For Cd4TeSe2S (Cm) we are looking for the strain along [010] under uniaxial stress that gives a band gap of 0.403 eV, with a tolerance of 0.007 eV. The calculations use PBE in VASP 6.6.1. Keep in mind that runs are possible only at -3, -2, -1 and 0 %, and at no other setting.

The first run is at -2 %, and it gives 0.314 eV. That is too low, and from one run we can't tell which way to go. So we try -3 % as well, which gives 0.260 eV. The linear estimate from the last two runs is about -0.4 %. We take 0 %, the nearest setting we have, which gives 0.408 eV. This result is close enough to the target of 0.403 eV, which ends the search.